This entry tracks a search over pressure for NaNO2 (Imm2). The target is a maximum zone-centre phonon frequency without LO shift of 1344.72 cm⁻¹ within 2.00 cm⁻¹, and each run uses PBEsol+D3 in SIESTA 5.4.2. We can run at 0, 2.5, 5 and 10 GPa, with nothing in between.

First run at 0 GPa: 1320.94 cm⁻¹. Undershoot on run one, taken at the limit of the settings. Moving inward to 2.5 GPa, the value is 1333.09 cm⁻¹. Drawing a straight line through the two latest results puts the target at about 4.9 GPa, so 5 GPa is used as the nearest available setting. Result: 1343.73 cm⁻¹. This meets the tolerance. Search finished.